**Finding a crystal with a target substitution energy among point defects in crystals that contain tungsten**

Among 13 point defects in crystals that contain tungsten, I looked for one with a substitution energy of -0.81 eV (within 0.20 eV), calculating candidates one by one with r2SCAN+rVV10 in VASP. From earlier calculations, the change in volume per atom is already available for all candidates:

```
candidate	crystal structure	defect	change in volume (%)
TaWMo2Se8	P-6m2	Hf-doped, cell of 36 atoms	1.41
WMo3Te7Se	P3m1	Cr-doped, cell of 48 atoms	-0.33
Nb2WMoS8	Pmm2	In-doped, cell of 24 atoms	2.83
W3MoTe4Se4	Pm	Cl-doped, cell of 24 atoms	-1.71
WMoSi3Ge	P4mm	Sn-doped, cell of 24 atoms	2.86
NbW2SnS8	P-6m2	Se-doped, cell of 36 atoms	0.65
WTe2	P6_3/mmc	Sb-doped, cell of 24 atoms	-1.26
WSeS	P-6m2	P-doped, cell of 24 atoms	-0.63
WMoTe4	P-6m2	Se-doped, cell of 24 atoms	-1.11
TaWSe2S2	P3m1	I-doped, cell of 24 atoms	0.06
TaWSe4	P-6m2	Sb-doped, cell of 24 atoms	4.27
WSe2	P6_3/mmc	Cr-doped, cell of 24 atoms	-0.87
TaW3Te4Se4	P3m1	Sb-doped, cell of 36 atoms	-0.40
```

Among point defects in crystals that contain tungsten, a larger change in volume per atom has generally gone together with a higher substitution energy in earlier results. The selection here is guided accordingly.

1. For the first candidate, P-doped WSeS, the substitution energy comes out as 1.71 eV.
2. That is too high, so the next candidate should have a smaller change in volume per atom: Cl-doped W3MoTe4Se4, at -1.71 %. It gave -0.80 eV.

That matches the target of -0.81 eV, so this crystal is the one looked for.